Finding the pressure that gives ZrTa3Nb4N8 (P3m1) a chosen lattice parameter a

This search looks for the pressure that gives ZrTa3Nb4N8 (P3m1) a lattice parameter a of 2.9787 Å, to within 0.0020 Å. Each run is a PBE calculation in VASP. Runs can be made at 0, 3, 6, 9 and 12 GPa only.

The first run, at 0 GPa, gives 2.9984 Å. The result so far was too high. Since pressure usually shortens the lattice parameters, the next run used 6 GPa. It gave 2.9800 Å. The result lies within the tolerance. No further runs were needed.